# SiO2 (Ama2): finding the biaxial strain in the (100) plane that gives the wanted strain normal to the plane

At what biaxial strain in the (100) plane does the strain normal to the plane of SiO2 (Ama2) reach 0.16 %, within 0.03 %? We answer this with MACE-MPA-0 calculations in MACE. The calculations can be done at -2, -1, +1 and +2 %. No other settings are available.

The first try is at +2 %, and it gives -0.20 %.

With the value too low, we look to what we know: a crystal that is stretched in a plane usually gets thinner across it. This points to -1 %, which gives 0.16 %. This is close enough to the target of 0.16 %, and we stop after two runs.